At which pressure does ZnAu (CsCl type) reach a Fermi velocity of 15.940 ×10⁵ m/s, within 0.010 ×10⁵ m/s? LDA calculations in SIESTA answer this. The search is restricted to the settings 0, 5, 10 and 15 GPa.

At 5 GPa: 15.805 ×10⁵ m/s. Too low, but which way to go is not yet known. At 0 GPa: 15.738 ×10⁵ m/s. Drawing a straight line through the last two results gives roughly 15.1 GPa. The closest setting, 15 GPa, yields 15.937 ×10⁵ m/s. This lies within the tolerance. Done after three runs.